Selecting among crystals of space group Immm a crystal with a prescribed maximum atomic spin moment

From 12 crystals of space group Immm, a crystal is to be identified whose maximum atomic spin moment is 0.97 μB, within 0.04 μB. The maximum atomic spin moment is obtained one candidate at a time from PBE calculations in FLEUR. The structures entering these calculations were taken from an earlier relaxation with PBEsol. For each candidate, the density of states near the Fermi level has already been calculated. The values are as follows.

| candidate | DOS within 0.2 eV of the Fermi level (states/eV per atom) |
|---|---|
| ZnNi4O5 | 0.4 |
| Cr3CN2 | 0.8 |
| VW2N3 | 0.7 |
| CoRu3 | 1.4 |
| Nb2VN3 | 0.6 |
| CoIr2 | 1.1 |
| AlCo2Rh | 1.0 |
| NbCr4N5 | 0.6 |
| Ni6Pd | 1.6 |
| CoMo3 | 1.0 |
| Ni2Pd | 1.6 |
| AlCo2Ir | 1.0 |

Among crystals of space group Immm, the maximum atomic spin moment has in earlier results mostly fallen as the density of states near the Fermi level rises, and the search is guided accordingly.

The first candidate is NbCr4N5, whose maximum atomic spin moment comes out as 2.30 μB.

As the value exceeds the target, the next candidate should have a higher density of states near the Fermi level. This is Ni6Pd, at 1.6 states/eV per atom, which gives 0.71 μB.

The last two results suggest, by a linear estimate, a density of states near the Fermi level of about 1.4 states/eV per atom. CoRu3 is closest among those left, at 1.4 states/eV per atom. It yields 0.99 μB.

This crystal therefore satisfies the condition, and the search ends after three runs.